At which pressure does BaZrO3 (cubic perovskite) attain a minimum optical phonon frequency of 118.8 cm⁻¹ within 2.0 cm⁻¹? I address this question with PET-OMat-S in UPET. I could only run calculations at 0, 3, 6 and 12 GPa, so the answer is restricted to these settings.

My first run, at 0 GPa, gives 100.2 cm⁻¹.

I began at an extreme of the setting range and obtained a value below the target. That left settings on one side only, and I continued with 6 GPa, which yielded 119.5 cm⁻¹.

The result agrees with 118.8 cm⁻¹ within the tolerance, which concluded the search. In total I made two runs.